Which of 9 single layers that contain bromine has an ionisation energy of 7.04 eV, within 0.06 eV? The ionisation energy is calculated for one candidate at a time with LDA in the unnamed plane-wave code.

Earlier calculations give the band gap of each candidate:

```
candidate  band gap (eV)
MnBr2               0.85
PbIBr               2.23
MgZnBr4             3.47
MgMnBr4             1.17
Pb4I7Br             2.37
MgHgBr4             2.04
NiBr2               0.29
PbBr2               2.59
MgCdBr4             3.40
```

Among single layers that contain bromine, a larger band gap has mostly gone with a higher ionisation energy in earlier results, and the search uses this.

We begin with MgZnBr4. Its ionisation energy comes out as 7.22 eV. Since the value exceeds the target, we pick MgCdBr4, with a smaller band gap of 3.40 eV. Its result is 7.23 eV. MgCdBr4 goes against the rule of thumb, since its result lies further from the target. The band gap alone does not decide the outcome. Since the value exceeds the target, we pick PbBr2, with a smaller band gap of 2.59 eV. Its result is 7.05 eV. This crystal is the one that was looked for, so the search ends after three runs.